Which of 11 crystals of space group R3m has a maximum zone-centre phonon frequency without LO shift of 228.5 cm⁻¹, within 20.0 cm⁻¹? We calculate the maximum zone-centre phonon frequency without LO shift with MACE-MPA-0 in MACE 0.3.16, one candidate at a time.

The table lists the volume per atom of every candidate, taken from earlier calculations.

| candidate | volume per atom (Å³) |
|---|---|
| ZnAlSbSe | 27.005 |
| Zn5Te2SeS2 | 24.706 |
| SrZrHfSnO6 | 14.900 |
| MgHgS2 | 25.148 |
| Zn4CdTeS4 | 23.137 |
| NbCrSiC | 12.453 |
| AlGa7Sb6N2 | 25.081 |
| ZnHgAsBr | 30.698 |
| Co2PtRu2Si10 | 14.521 |
| Mg2ZnPbTe4 | 36.341 |
| Al5P4N | 18.647 |

The choice follows a trend seen in earlier results for crystals of space group R3m. Those with a larger volume per atom mostly have a lower maximum zone-centre phonon frequency without LO shift. We begin the search with Co2PtRu2Si10 and obtain 366.3 cm⁻¹. That is too high, so we turn to a crystal with a larger volume per atom: Zn4CdTeS4, with 23.137 Å³. It gives 303.5 cm⁻¹. The last two results, on a straight line, place the target at a volume per atom near 33.427 Å³. ZnHgAsBr lies closest with 30.698 Å³ and gives 217.8 cm⁻¹. This crystal meets the requirement, and we end the search.